Tuning the minimum direct gap of MoS2 (single layer) by strain along a shortest lattice vector under uniaxial stress

This search aimed to find the strain along a shortest lattice vector under uniaxial stress that brings the minimum direct gap of MoS2 (single layer) to 1.72 eV, within 0.01 eV. All runs used r2SCAN in VASP. Runs were only possible at -1.5, 0, +1.5 and +3 %.

A first run was made at 0 % and gave 1.77 eV. Because the value was too high and one run gave no direction, we made a second run at -1.5 %. It came out at 1.85 eV.

Drawing a straight line through the last two results put the target near +0.9 %. The closest setting we could use was +1.5 %. It gave 1.72 eV. This was within the tolerance, so the search ended after three runs.